# Tuning the density of HfTa2MoC4 (R3m) by varying the strain along [1-100] under uniaxial stress

Which strain along [1-100] under uniaxial stress brings the density of HfTa2MoC4 (R3m) to 12.72 g/cm³ within 0.02 g/cm³? MACE-MPA-0 runs in MACE decide it. Settings other than -3, -1.5, 0, +1.5 and +3 % cannot be run.

Start at 0 %, giving 12.62 g/cm³. Because stretching a crystal usually lowers its density and the current value is too low, −1.5 % is tried next. It gives 12.71 g/cm³. This is within tolerance, and the search ends after two runs.